# Finding the shear strain ε_xy that gives BP (zinc blende) a chosen minimum direct gap

We want the shear strain ε_xy at which BP (zinc blende) has a minimum direct gap of 3.32 eV, within 0.02 eV. To find it, runs are made with PBE in the unnamed code. Only the settings 0, +0.29, +0.57, +0.86, +1.14, +1.43 and +2 % are available for calculation.

The first run, at 0 %, gives 3.39 eV.

With the first setting already at the limit of the range and its result too high, every remaining candidate lies on one side. Next in line is +0.29 %, with a result of 3.32 eV. This is within the tolerance of the target, and the search is complete.